A minimum direct gap to order: choosing from crystals that contain scandium

The task: find among 8 crystals that contain scandium one whose minimum direct gap is 1.65 eV, within 0.07 eV. I worked through the candidates one at a time with SCAN+rVV10 in VASP 6.6.1. Earlier calculations already give the formation energy of each candidate, and I have collected them in the table below.

```json
[
  {"candidate": "ScInSeS (R3m)", "formation energy (eV/atom)": -1.426},
  {"candidate": "ScVO4 (I4_1/amd)", "formation energy (eV/atom)": -3.246},
  {"candidate": "ScSiTe3 (P-31m)", "formation energy (eV/atom)": -0.743},
  {"candidate": "ScRhTe (half-Heusler)", "formation energy (eV/atom)": -1.252},
  {"candidate": "ScTaPb2O6 (Pmm2)", "formation energy (eV/atom)": -2.614},
  {"candidate": "ScSiSe3 (P-31m)", "formation energy (eV/atom)": -1.186},
  {"candidate": "ScSiS3 (P-31m)", "formation energy (eV/atom)": -1.456},
  {"candidate": "ScTaSn2O6 (Fm-3m)", "formation energy (eV/atom)": -2.466}
]
```

For crystals that contain scandium, earlier results show a clear tendency: a higher formation energy mostly comes with a smaller minimum direct gap. I let this guide the choice.

The search opens with ScRhTe, whose minimum direct gap turns out to be 0.53 eV. The result is below the target, so I picked ScTaPb2O6, whose formation energy is lower at −2.614 eV/atom. It gives 3.08 eV. The value is too high, so the next candidate has a higher formation energy: ScInSeS, at −1.426 eV/atom, giving 1.67 eV. With this, the search is over: this crystal is the one I was after.